Here we search 13 crystals of space group Immm that contain magnesium for one whose density comes to 1.78 g/cm³ within 0.10 g/cm³. Calculations with PBE in VASP are run for one candidate at a time.

The table below gives the known mean atomic mass of each candidate.

\begin{tabular}{lr}
\hline
candidate & mean atomic mass (u) \\
\hline
MgSc2C2 & 28 \\
Mg2ZnO3 & 27 \\
Mg2Cl & 28 \\
MgH2 & 9 \\
Mg3Se & 38 \\
Mg3Zn2O5 & 28 \\
MgReP3 & 61 \\
MgB2Te4 & 79 \\
Mg2Be & 19 \\
Mg3Sn2N2 & 48 \\
Mg & 24 \\
MgCd2Te3 & 105 \\
MgCdSeS2 & 56 \\
\hline
\end{tabular}

For crystals of space group Immm that contain magnesium, earlier results show that the mean atomic mass and the density mostly rise together, so that a higher mean atomic mass goes with a higher density. We used this trend to pick the next candidate. The first candidate is Mg3Zn2O5, and its density comes out as 4.80 g/cm³. That lies above the target, so we move to MgH2, which has a lower mean atomic mass of 9 u. The calculation gives 1.63 g/cm³. If the result changes linearly with the mean atomic mass through the last two points, the target lies at about 10 u. We therefore take Mg2Be, whose mean atomic mass of 19 u is the closest left, and get 1.72 g/cm³. With this result the crystal meets the requirement, and the search stops.